Which biaxial strain in the (001) plane gives the wanted density for YIn3 (Cu3Au type)

The task is to find the biaxial strain in the (001) plane at which the density of YIn3 (Cu3Au type) reaches 7.20 g/cm³, within 0.01 g/cm³. Calculations with r2SCAN in the unnamed code answer it. The search is limited to 0, +0.5, +1 and +1.5 %. Runs cannot be made at any other setting.

The opening run uses 0 %. It yields 7.32 g/cm³.

So far the result is too high. Since stretching a crystal usually lowers its density, the search moves to +0.5 %. That run gives 7.27 g/cm³.

The last two runs define a straight line. It meets the target near +1.20 %. The run is made at +1 %, the nearest setting, and gives 7.22 g/cm³.

The change helped but was not enough. A run further on, at +1.5 %, gives 7.17 g/cm³.

+1 % and +1.5 % are neighbouring settings. The target of 7.20 g/cm³ lies between their results. Neither result is within the tolerance. The closest is +1 %, at 7.22 g/cm³. A straight line between the two results reaches the target at about +1.20 %.